The task is to find, among 8 sheets that contain arsenic, one with an electron affinity of 2.4 eV within 0.1 eV. Each candidate is calculated in turn with HSE06@PBE in GPAW 26.7.0. All structures come from an earlier relaxation with r2SCAN, a different method. Given data: the band gap of every candidate, taken from earlier calculations.

| candidate | band gap (eV) |
|---|---|
| GeAs | 2.1 |
| SiAs | 2.4 |
| Sb2AsPS8 | 1.7 |
| PbAsSe | 1.3 |
| Sb2AsPSe8 | 1.1 |
| SbAsO4 | 5.1 |
| GeAsSe | 2.7 |
| SnAsSe | 2.4 |

For sheets that contain arsenic, earlier results suggest that a larger band gap mostly comes with a smaller electron affinity. The candidates are picked with this in mind.

For Sb2AsPS8, the first candidate, the calculation gives 4.4 eV. The result lies above the target, so SbAsO4, whose band gap is larger at 5.1 eV, is tried. It gives 2.4 eV. This is the crystal that was looked for, so the search ends here.